For AgI (P4/nmm), which biaxial strain in the (001) plane gives a maximum zone-centre phonon frequency without LO shift of 122.5 cm⁻¹, to within 1.0 cm⁻¹? Calculations with PBE+D3, run in CP2K, will tell us. The set of available settings is limited to -1.5, 0, +1.5 and +3 %.

The first calculation is made at 0 % and gives 120.3 cm⁻¹.

That value is too low, but a single run does not show in which direction to move. A second run at +1.5 % gives 117.1 cm⁻¹.

From a straight line through the two most recent points, the target lies near −1.0 %. At −1.5 %, the nearest available setting, the result is 125.1 cm⁻¹.

No available setting meets the target. The results for the neighbouring settings −1.5 % and 0 % bracket 122.5 cm⁻¹, yet both lie outside the tolerance. The best we can do is 0 %, which gives 120.3 cm⁻¹, and linear interpolation puts the target at roughly −0.7 %.